# Finding a crystal of the required defect formation energy among lithium vacancies

Aim: find among 12 lithium vacancies one whose defect formation energy is 2.88 eV, within 0.10 eV. Candidates are run one by one with PBEsol in GPAW.

Values of outward shift of the neighbours already calculated for the candidates:

```
candidate,crystal structure,defect,mean outward shift of neighbours (Å)
Li3Bi,P6_3/mmc,"Li vacancy (9-fold site), cell of 23 atoms",-0.1
BaLiH3,cubic perovskite,"Li vacancy, cell of 39 atoms",0.1
Li2IBr,P3m1,"Li vacancy (next to 3 Br and 1 I), cell of 35 atoms",0.1
Li3Pb,Fm-3m,"Li vacancy (next to 8 Li), cell of 31 atoms",-0.1
LiAsSe2,C2/m,"Li vacancy, cell of 31 atoms",0.0
LiZn,CsCl type,"Li vacancy, cell of 31 atoms",-0.2
Li2Ga,Cmcm,"Li vacancy (8-fold site), cell of 35 atoms",-0.3
Li2S,I4/mmm,"Li vacancy, −1% biaxial strain in the (001) plane, cell of 47 atoms",0.1
NaLiY2Se4,C2/m,"Li vacancy, cell of 31 atoms",0.0
LiFeP,P4/nmm,"Li vacancy, cell of 23 atoms",0.0
Li4BrCl3,C2/m,"Li vacancy (next to 1 Br and 5 Cl), +3% biaxial strain in the (001) plane, cell of 31 atoms",0.1
Li6SbAs,R-3m,"Li vacancy (next to 1 As, 4 Li and 3 Sb), cell of 31 atoms",-0.3
```

The choice is steered by earlier results for lithium vacancies, in which outward shift of the neighbours and defect formation energy mostly rise together, a larger outward shift of the neighbours going with a higher defect formation energy. First up is the Li vacancy in LiZn, which gives 0.73 eV. Too low. Moving to a larger outward shift of the neighbours, we try the Li vacancy in LiAsSe2 (0.0 Å), which gives 2.92 eV. This is the crystal we were looking for, so the search stops here.